For Mo2Te3Se (P-6m2), the biaxial strain in the (0001) plane is sought at which the mean nearest-neighbour distance equals 2.666 Å within 0.001 Å. All runs use rev-vdW-DF2 in VASP. The data cover the settings -3, -2, -1 and 0 % and no others.

The search begins at 0 %, with a result of 2.672 Å. It is known that stretching a crystal usually moves its atoms apart. With the current value too high, the next run uses −1 % and yields 2.666 Å. With that, the result lies within the tolerance, and the search stops after two runs.